### Finding the shear strain between [100] and [001] that gives Al2GaInN4 (I-42m) a chosen minimum direct gap

The aim is to find the shear strain between [100] and [001] at which Al2GaInN4 (I-42m) has a minimum direct gap of 2.64 eV, within 0.01 eV. The runs were made with mBJ in VASP. The crystal structures had been relaxed with PBE before these calculations. For this question the available settings are 0, +2.25, +4.5 and +6.75 %. No other values can be computed.

At +2.25 %, the first run yields 2.76 eV. The value is above the target, and a single run does not show which way to go. A second run at 0 % gives 2.78 eV. Going in the other direction, the next run at +4.5 % gives 2.72 eV. Moving on in the same direction, the next run at +6.75 % gives 2.64 eV. This is within the tolerance of the target, so the search ends after four runs.

The table below lists every run described above, in the order in which it was made.

```
strain (%)  minimum direct gap (eV)
2.25                           2.76
0                              2.78
4.5                            2.72
6.75                           2.64
```